**Finding the biaxial strain in the (111) plane that gives GaAs (zinc blende) a set density**

For GaAs (zinc blende), the biaxial strain in the (111) plane that gives a density of 5.21 g/cm³, within 0.02 g/cm³, is sought with MS2 calculations in VASP. Only the settings -3, -1.5, 0, +1.5 and +3 % are available for runs.

The first run, at -3 %, gives 5.59 g/cm³. So far the result is too high, and stretching a crystal usually lowers its density. The search therefore moves to -1.5 %: 5.46 g/cm³. A straight line through the last two runs reaches the target at about +1.4 %. The nearest available setting, +1.5 %, gives 5.22 g/cm³. The result lies within tolerance, and the search is complete after three runs.